**Screening films that contain magnesium for a crystal with a given ionisation energy**

The aim is to find which of 8 films that contain magnesium has an ionisation energy of 4.402 eV within 0.070 eV. Calculations with PW91 in SIESTA treat the candidates one after the other. The crystal structures come from a prior relaxation with PBEsol. Earlier calculations provide the band gap of each candidate, listed in the following table.

| candidate | crystal structure | film | band gap (eV) |
|---|---|---|---|
| MgSe(11-20) | wurtzite | 8.4 Å | 3.08 |
| MgGeN2(100) | Pna2_1 | 11.0 Å | 1.39 |
| Mg3HgTe3S(11-20) | P3m1 | 8.9 Å | 2.02 |
| MgZnCd2S4(11-20) | P3m1 | 6.0 Å | 2.62 |
| MgGeO3(001) | C2/c | 7.6 Å | 1.87 |
| MgZnO2(010) | C2/m | 7.5 Å | 0.94 |
| Mg4CdS5(100) | I-4m2 | 8.1 Å | 2.87 |
| Mg2Zn3Se2S3(11-20) | R3m | 7.9 Å | 2.91 |

The choice follows a trend from earlier results: among films that contain magnesium, a larger band gap mostly comes with a higher ionisation energy.

Mg2Zn3Se2S3(11-20) comes first, with a calculated ionisation energy of 6.070 eV. The value exceeds the target. We therefore choose MgGeN2(100), whose band gap is smaller at 1.39 eV, and obtain 4.618 eV. From a straight line through the two most recent results, the target corresponds to a band gap of about 1.16 eV. The closest remaining crystal is MgZnO2(010) (0.94 eV), with a result of 4.439 eV. This crystal is therefore the one we look for, and the search ends.